Finding the biaxial strain in the (0001) plane at which ScInN2 (R-3m) has a desired mean nearest-neighbour distance

To establish the biaxial strain in the (0001) plane at which the mean nearest-neighbour distance of ScInN2 (R-3m) equaled 2.265 Å to within 0.002 Å, a series of PBEsol calculations was run in VASP 6.6.1. Only the settings -2, -1, 0, +1 and +2 % were available for the calculations.

At -1 %, the initial run resulted in 2.252 Å.

It is known that stretching a crystal usually moves its atoms apart. As the current value was too low, 0 % was tried next and yielded 2.264 Å.

The target of 2.265 Å was thus met within the tolerance, and no further runs were made.